The aim here is to find which of 12 crystals of space group R3 has a formation energy of −2.92 eV/atom within 0.10 eV/atom, calculating the formation energy with LDA in SIESTA for one candidate at a time.

For each candidate, the volume per atom is already known from previous calculations and is shown below.

```
candidate    volume per atom (Å³)
AlIn6Sb7                   33.206
Zn6TeSe5                   23.125
TiAl9Ni2Pt3                15.339
Mg2SiGeO6                   9.148
GaIn6P7                    24.289
LiNb2AgO6                  11.162
Y2ScAlO6                   11.676
GaIn6As7                   27.006
GaIn6Sb7                   33.102
InBSb2                     24.081
Ti2Al9NiPt3                16.078
Hf2ZnGeO6                  11.770
```

For crystals of space group R3, previous results indicate that the formation energy is mostly higher when the volume per atom is larger, and the search made use of this.

GaIn6Sb7 is taken first, and its formation energy comes to −0.10 eV/atom. The value is too high, which points to a crystal with a smaller volume per atom, and TiAl9Ni2Pt3, whose volume per atom is 15.339 Å³, yields −0.62 eV/atom. Being too high, the result leads to Mg2SiGeO6, a candidate with a smaller volume per atom of 9.148 Å³. Its calculation gives −2.91 eV/atom. This is the crystal the search was looking for, so no further candidates were examined.